The task: find the strain along [111] under uniaxial stress at which Sc3SnB (Pm-3m) has a uniaxial stress of 2.948 GPa, give or take 0.300 GPa. Each trial is a PBEsol calculation run in VASP 6.6.1. Keep in mind that results can be obtained for -2, -1, +1 and +2 % only, so those are the settings we can check.

At -1 %, the first calculation gives -1.549 GPa.

The current value is too low, and more stretching needs more tensile stress. Both together point to +2 % as the next setting. Running it gives 2.946 GPa.

That is close enough to the target of 2.948 GPa, and we can stop.